Searching among crystals that contain gallium for a given bulk modulus

One at a time, 13 crystals that contain gallium are calculated with PBEsol in VASP until one has a bulk modulus of 153 GPa, within 5 GPa.

Earlier calculations give the formation energy of each candidate:

```
candidate          formation energy (eV/atom)
Y2ScGaN4 (P2/m)                        -1.404
Sc2GaInS6 (R3)                         -1.205
Ga6As5N (P31m)                         -0.280
ScGaCu2O4 (P-6m2)                      -1.896
CaMgGaAgSe4 (I-4)                      -0.919
Ga2PbH2 (P-3m1)                         0.173
YGa2InO6 (R3)                          -2.266
Al2GaAs3 (I-4m2)                       -0.393
Ga3InP4 (I-42m)                        -0.344
GaBAsN (Cm)                            -0.208
Sc2AlGaO6 (P-6m2)                      -3.087
Al2GaP2N (Imm2)                        -0.502
Ga3In2Sb5 (Imm2)                       -0.089
```

Among crystals that contain gallium, a higher formation energy mostly goes with lower values of bulk modulus, according to earlier results. The search uses this.

The search starts with Ga3In2Sb5: 47 GPa.

The value is too low, so ScGaCu2O4 is tried next for its lower formation energy of -1.896 eV/atom. It gives 154 GPa.

After two runs, ScGaCu2O4 reaches the target with 154 GPa.